Crystals that contain lead screened for a target formation energy

We seek, among 13 crystals that contain lead, a crystal with a formation energy of −0.50 eV/atom. A deviation of 0.10 eV/atom is accepted. Each candidate is calculated separately with r2SCAN, using VASP. For each candidate, the volume per atom has already been calculated. We collect these values here.

| candidate | volume per atom (Å³) |
|---|---|
| Si5GePbC5 (Cm) | 13.04 |
| HgPbS2 (R3m) | 27.46 |
| Si4GeSn2PbO16 (Cm) | 9.75 |
| SiSnPbC (Cm) | 22.34 |
| In2Pb3O6 (I4/mmm) | 16.08 |
| Hf2SnPb3O9 (Amm2) | 14.07 |
| GeSnPb (Imm2) | 33.02 |
| ZnSn2Pb3Te6 (P4mm) | 32.54 |
| Zn4PbSe2S3 (I4mm) | 20.68 |
| CdPb4Te5 (C2/m) | 33.47 |
| HfTi2Pb3O9 (P-3m1) | 12.87 |
| HfSnPb2O6 (I4mm) | 13.93 |
| Cd2SnPbP4 (I-4) | 26.28 |

We draw on earlier results for crystals that contain lead. In these, a larger volume per atom usually comes with a higher formation energy. The search is guided accordingly.

A first calculation, for HgPbS2, gives a formation energy of −0.35 eV/atom. The result lies above the target. We therefore turn to a crystal with a smaller volume per atom: Cd2SnPbP4, at 26.28 Å³. Its value is −0.08 eV/atom. Against expectation, Cd2SnPbP4 moved away from the target. The volume per atom is a useful guide, but not a complete one. We proceed. With the result above the target, SiSnPbC follows, having a volume per atom of 22.34 Å³, which is smaller. Its result is 0.55 eV/atom. This result for SiSnPbC runs against the rule of thumb. Other factors besides the volume per atom play a part. The search proceeds. As the value is too high, the next candidate should have a smaller volume per atom. For Hf2SnPb3O9, with 14.07 Å³, the calculation gives −2.45 eV/atom. A straight line through the two latest results suggests a volume per atom of about 19.45 Å³. Since Zn4PbSe2S3 lies nearest, at 20.68 Å³, it is calculated next. The value is −0.56 eV/atom. The search is complete after five runs. This is the crystal sought.